The task is to find, among 11 crystals that contain zinc, one with a volume per atom of 38.259 Å³, to within 0.500 Å³. Each candidate needs its own r2SCAN+rVV10 calculation in the unnamed code. The table gives the mean atomic mass, already known, for every candidate.

| candidate | mean atomic mass (u) |
|---|---|
| Zn5TeSe3S (Imm2) | 72 |
| ZnGeO3 (Pnma) | 37 |
| ScZnAlO4 (Imma) | 29 |
| ZrZnO3 (R-3) | 41 |
| Zn2Sn3O5 (R-3m) | 57 |
| Zn4Se3S (Pm-3m) | 66 |
| ZnBe3Te3S (R3m) | 63 |
| ZnSiGe2O5 (P3m1) | 35 |
| HfZn2SnO6 (R3) | 52 |
| ZnHgI4 (P-4m2) | 129 |
| ZnMoO4 (P2/c) | 38 |

Earlier results for crystals that contain zinc show that a higher mean atomic mass mostly goes with a larger volume per atom. We use this to choose the next candidate. The first candidate is ZnSiGe2O5, and its volume per atom comes out as 12.672 Å³. Since the value falls short of the target, ZnHgI4 comes next, with a higher mean atomic mass of 129 u. It gives 37.909 Å³. That matches the target of 38.259 Å³, and the search ends after two runs.